At what strain along [100] under uniaxial stress does the volume per atom of Co3Ni4Cu (P4mm) reach 10.972 Å³, within 0.009 Å³? Calculations with PBE in VASP answer the question. Runs were possible at a fixed set of values, namely -2, -1, 0, +1 and +2 %.

We start at 0 %. The result is 11.014 Å³. A known effect guides the next step: stretching a crystal usually gives it more volume. The value so far is too high. So the search moves to -1 %. That run gives 10.966 Å³. This meets the target closely enough, and the search ends. An exact 10.972 Å³ would lie at about -0.87 %, if we interpolate between the runs.